### Setting the volume per atom of SiSn (zinc blende) through the choice of share of Sn replaced by Ge

The aim is the share of Sn replaced by Ge that brings the volume per atom of SiSn (zinc blende) to 24.81 Å³, within 0.30 Å³. Calculations with PET-OMat-S in UPET answer this. The accessible settings are limited to 0, 25, 50, 75 and 100 %.

A first run at 25 % gives 26.39 Å³. This exceeds the target, and a single point does not show which way to move. A run at 0 % gives 27.98 Å³. A linear estimate from the last two runs puts the target at about 50 %. The nearest setting available is 50 %, which gives 24.87 Å³. The target of 24.81 Å³ is thus met within tolerance, after three runs.